Among 10 crystals of four elements, we looked for a crystal with a transverse speed of sound of 2.296 km/s, within 0.060 km/s. Each candidate was calculated separately with PBEsol in the unnamed plane-wave code.

The mean nearest-neighbour distance of each candidate was already known from earlier calculations and is listed below.

| candidate | mean nearest-neighbour distance (Å) |
|---|---|
| Zn2AlAgTe4 (I-42m) | 2.643 |
| In6SbAsP4 (C222) | 2.584 |
| Sr2ScRuO6 (Fm-3m) | 2.115 |
| Mg2SiGeP4 (I-4) | 2.331 |
| Mg2Cd2TeS3 (R3m) | 2.509 |
| ZnFe2Co4Si (P4/mmm) | 2.401 |
| La2AlGaNi8 (P-6m2) | 2.498 |
| Al2Ga2SbAs3 (Amm2) | 2.479 |
| SrLi2CdSb2 (Pmc2_1) | 2.901 |
| Al2CuAgS4 (I-42m) | 2.300 |

Previous results for crystals of four elements pointed to a lower transverse speed of sound in those with a larger mean nearest-neighbour distance, and this served as the guide for the search.

Mg2SiGeP4 was taken first, and its transverse speed of sound came out at 3.411 km/s. Since the value was too high, the next candidate had a larger mean nearest-neighbour distance. This was Zn2AlAgTe4, with a mean nearest-neighbour distance of 2.643 Å, and it gave 1.930 km/s. From the last two results, a linear estimate pointed to a mean nearest-neighbour distance of about 2.566 Å. Among the remaining candidates, In6SbAsP4 was closest, with 2.584 Å, and its result was 2.330 km/s. This was the crystal in question, found after three runs.